At what pressure does the lattice parameter b of TaNb3O8 (C222) come to 8.335 Å, give or take 0.020 Å? This search answers the question with PET-OMAD-S calculations run in UPET. Runs are available at 0, 4, 8 and 16 GPa and at no other settings.

The first run, at 0 GPa, gives 8.747 Å. The value obtained so far is too high. Since pressure usually shortens the lattice parameters, the next run uses 4 GPa, which gives 8.625 Å. Fitting a straight line through the last two runs, we expect the target near 13.5 GPa. The closest setting available is 16 GPa, and there the result is 8.344 Å. The result is close enough to the target of 8.335 Å, and no further runs are needed.

The table below lists every run described above, in the order in which it was made.

```
pressure (GPa)  b (Å)
0               8.747
4               8.625
16              8.344
```